At what biaxial strain in the (001) plane does the volume per atom of LiTi2O4 (spinel) reach 10.95 Å³, within 0.02 Å³? This is determined by calculations with PBE in VASP 6.6.1. Calculations are possible at 0, +1.5, +3 and +4.5 % and at no other settings.

A first run is made at 0 %. It gives 10.77 Å³. It is known that stretching a crystal usually gives it more volume. With the current value too low, this points to +3 % as the next setting, which gives 11.09 Å³. Drawing a straight line through the last two results places the target at about +1.7 %. The run is made at +1.5 %, the nearest setting, and gives 10.94 Å³. This is within the tolerance, and the search ends here.